We determine the strain along [001] under uniaxial stress at which the volume per atom of BaSrZrTiO6 (Pmm2) reaches 12.98 Å³ within 0.01 Å³, using PET-OMAD-S+D3(BJ) calculations in UPET 0.3.1. Calculations are available only at the following settings: -2.4, -1.6, -0.8 and 0 %.

The first run, at -0.8 %, gives 12.94 Å³. The current value is too low. Since stretching a crystal usually gives it more volume, the next run uses 0 % and gives 12.98 Å³. The target of 12.98 Å³ is thus reached within tolerance after two runs.